# Finding the biaxial strain in the (010) plane that gives Ga2O3 (C2/m) the wanted minimum direct gap

This section looks for the biaxial strain in the (010) plane that brings the minimum direct gap of Ga2O3 (C2/m) to 2.74 eV within 0.02 eV. Each run is an r2SCAN+D3(BJ)-ATM calculation in the unnamed code. The crystal structures had been relaxed with r2SCAN before these calculations. The settings we are able to run are -1.5, 0, +1.5 and +3 %, and no others.

We start at 0 % and get 3.05 eV. Too high so far. To see which way the value moves, we try +1.5 % and get 2.90 eV. A linear estimate from the last two runs points to about +3.1 %. We take +3 %, the closest available setting, and get 2.73 eV. That is close enough to 2.74 eV, and the search ends after three runs.